**A target phonon-limited resistivity at 300 K among crystals that contain tungsten**

The question is which of 12 crystals that contain tungsten has a phonon-limited resistivity at 300 K of 23.2 μΩ cm, within 0.7 μΩ cm. The phonon-limited resistivity at 300 K is calculated with PBEsol in the unnamed plane-wave code, one candidate at a time.

Previously calculated values of the Drude plasma energy are shown below. Each row is one candidate.

| candidate | structure | Drude plasma energy (eV) |
|---|---|---|
| TiWSi4 | F222 | 3.5 |
| Re2W3 | R-3m | 7.9 |
| CuW | P4/mmm | 7.4 |
| TaNbW2 | Heusler | 8.2 |
| TaW2CN2 | Amm2 | 4.3 |
| TiTaW2 | P4mm | 6.8 |
| AlIr2W | P4/mmm | 5.8 |
| W2MoC3 | P-6m2 | 3.6 |
| ZrWC2 | P-6m2 | 3.5 |
| NbWSi4 | Cmmm | 4.2 |
| PtRuW2 | Pmm2 | 5.5 |
| W3Mo | P4/mmm | 7.7 |

Earlier results for crystals that contain tungsten show a trend. Those with a higher Drude plasma energy mostly have a lower phonon-limited resistivity at 300 K. This trend guides the choice of candidates.

The first candidate is TaNbW2. Its phonon-limited resistivity at 300 K comes out as 4.6 μΩ cm.

The value falls short of the target. The search moves to a lower Drude plasma energy. NbWSi4 has 4.2 eV and gives 13.1 μΩ cm.

This lies below the target. Next is TiWSi4, whose Drude plasma energy is lower, at 3.5 eV. Its result is 23.4 μΩ cm.

This crystal meets the target. No further candidates were checked.